Using Quantum ESPRESSO with PBE+D3(BJ), candidates among 11 crystals of three elements are calculated one by one until one has a volume per atom of 22.345 Å³, within 0.700 Å³.

Listed below is the mean atomic mass of every candidate, known in advance.

| candidate | mean atomic mass (u) |
|---|---|
| BiTeCl (P6_3mc) | 124.0 |
| Hg2PBr (R3m) | 128.0 |
| In2CuBi2 (I4mm) | 142.2 |
| AlB7N8 (Cm) | 13.4 |
| Bi4TeSe5 (C2/m) | 135.8 |
| Ga5Te3S2 (I4/mmm) | 79.6 |
| Bi5SbTe6 (P3m1) | 161.0 |
| Ga2TeSe2 (R-3m) | 85.0 |
| CuSbS2 (Pnma) | 62.4 |
| ZnCd2Te3 (I-4m2) | 112.2 |
| GaInO2 (R3m) | 54.1 |

Guide for the choice: in earlier results for crystals of three elements, mean atomic mass and volume per atom mostly rise together.

1. Beginning with Ga2TeSe2 gives 23.105 Å³.
2. Since the value is too high, a crystal with a lower mean atomic mass is chosen next. This is Ga5Te3S2, with 79.6 u, and it gives 22.213 Å³.

Close enough to 22.345 Å³, so this crystal is the answer. Stopped after two runs.